We want the pressure that brings the lattice parameter a of SnPbTeSe (P4/mmm) to 4.2583 Å, allowing 0.0050 Å either way. Calculations with LDA in GPAW settle this. We can only run the calculation at 0, 1, 2, 3 and 4 GPa.

To begin with, we calculate at 0 GPa and get 4.3542 Å.

So far the result is too high. We know that pressure usually shortens the lattice parameters, and that points the search toward 2 GPa. The run with 2 GPa gave 4.3037 Å.

A linear estimate based on the last two runs gives about 3.8 GPa. The closest available choice is 4 GPa, which yields 4.2599 Å.

That is inside the tolerance for a target of 4.2583 Å, so we stop after three runs.

The table below lists every run from this section in the order it was carried out.

| pressure (GPa) | a (Å) |
|---|---|
| 0 | 4.3542 |
| 2 | 4.3037 |
| 4 | 4.2599 |